### Searching crystals of space group R3 for a chosen formation energy

Our goal is a formation energy of -2.230 eV/atom, within 0.090 eV/atom, among 12 crystals of space group R3. We compute the formation energy of one candidate after another with PBE in the unnamed plane-wave code.

The mean atomic mass is known for all candidates. The table collects it.

| candidate | mean atomic mass (u) |
|---|---|
| HfTiInCuO6 | 50.1 |
| Li2TaVO6 | 34.2 |
| HfTiGaCuO6 | 45.6 |
| Ag3SI | 96.5 |
| Mg2GeSnO6 | 33.6 |
| Y3Au3Se5S | 107.0 |
| K3SI | 55.3 |
| Fe2RuSbO6 | 43.1 |
| Ni4SiGe3 | 60.1 |
| ZnCdGeSnO6 | 46.5 |
| VMn2AlO6 | 28.4 |
| HfTiAlCuO6 | 41.3 |

Earlier results for crystals of space group R3 show that those with a higher mean atomic mass mostly have a higher formation energy. We use this to guide the choice.

Our first choice, Ag3SI, yields -0.132 eV/atom. The value is too high. Next comes Li2TaVO6, whose mean atomic mass of 34.2 u is lower, and it gives -2.477 eV/atom. Linear estimate: a mean atomic mass of about 40.8 u. Among the remaining crystals, HfTiAlCuO6 (41.3 u) comes nearest, and its result is -2.595 eV/atom. The result for HfTiAlCuO6 moves away from the target, against the rule of thumb, so the mean atomic mass does not decide everything. We need a higher value, so we choose HfTiInCuO6, with a higher mean atomic mass of 50.1 u. Its result is -2.268 eV/atom. That value matches the target, -2.230 eV/atom, and the search ends after four runs.